The mean nearest-neighbour distance of GaAs (zinc blende) should come to 2.477 Å, within 0.001 Å. I search over the biaxial strain in the (001) plane, with PET-OMat-S in UPET. Only -2.4, -1.6, -0.8 and 0 % can be computed, so I stay with those.

Starting point −0.8 %. Result: 2.484 Å.

So far the result is too high. I know that stretching a crystal usually moves its atoms apart. That points to −1.6 %, and there I got 2.477 Å.

This result is within the tolerance, so no further runs are needed.